The question is which of 13 crystals that contain gallium has a transverse speed of sound of 2.9 km/s, within 0.1 km/s. The transverse speed of sound is calculated with SevenNet-0 in SevenNet, one candidate at a time. Input data: the volume per atom of each candidate, from earlier calculations.

| candidate | structure | volume per atom (Å³) |
|---|---|---|
| GaIn2Cu3Se6 | P-4m2 | 24.5 |
| AlGa3In6P10 | C2 | 24.0 |
| Ga3InSb2As2 | Pm | 28.3 |
| Sc3GaN4 | R-3m | 11.0 |
| Ba3VGa3Si2O14 | P321 | 14.3 |
| AlGa3Cd2S8 | C2 | 23.6 |
| AlGaIn2Se6 | Cm | 25.3 |
| Ga5InSb6 | R3 | 31.1 |
| GaIn3H12 | R-3m | 15.2 |
| AlGaInSb3 | P3m1 | 32.2 |
| Li3AlGa2SO5 | P1 | 10.1 |
| AlGa2Ag3Se6 | C2 | 25.7 |
| GaIn4AsP4 | R3m | 25.9 |

Guide for the search: earlier results for crystals that contain gallium. In these, the transverse speed of sound is mostly lower where the volume per atom is larger.

First, GaIn3H12 is tried. Its transverse speed of sound is 2.3 km/s. Too low. The next pick is Li3AlGa2SO5, whose volume per atom is smaller, at 10.1 Å³. It gives 3.2 km/s. By a straight line through the last two points, the target needs a volume per atom of about 11.8 Å³. Of the remaining crystals, Sc3GaN4 is closest with 11.0 Å³. It yields 4.5 km/s. With Sc3GaN4, the value moved the wrong way. So the volume per atom alone does not decide the outcome. Since the value is too high, Ba3VGa3Si2O14 follows. Its volume per atom of 14.3 Å³ is larger. The calculation gives 2.9 km/s. This crystal matches the target of 2.9 km/s. The search is complete after four runs.